This search covered 9 crystals of three elements and sought a maximum zone-centre phonon frequency without LO shift of 305 cm⁻¹, within 50 cm⁻¹. Each candidate was calculated individually with r2SCAN+D3(BJ) using the unnamed plane-wave code.

The following table contains the mean atomic mass of all candidates, which was known in advance.

```
candidate        mean atomic mass (u)
H2C3S2 (P2_1/c)                 14.60
MgZnO2 (Pmc2_1)                 30.42
BiTeI (P6_3mc)                 154.49
HfCdO3 (R-3)                    67.78
HfTiSe6 (Pm)                    87.52
C4S3F4 (P-1)                    20.02
BaTiF6 (R-3m)                   37.40
Sc2VN3 (P-3m1)                  30.48
Ga2AsP (R3m)                    61.34
```

The selection relied on a trend observed earlier for crystals of three elements: where the mean atomic mass was higher, the maximum zone-centre phonon frequency without LO shift was mostly lower.

We began with H2C3S2, which gave 3225 cm⁻¹. The value lay above the target, and the search moved to a higher mean atomic mass. The candidate BiTeI, with a mean atomic mass of 154.49 u, gave 157 cm⁻¹. The result fell short of the target, so a candidate with a lower mean atomic mass was calculated next. For HfTiSe6, with 87.52 u, the result was 333 cm⁻¹. After three runs, HfTiSe6 was found to meet the target, with 333 cm⁻¹.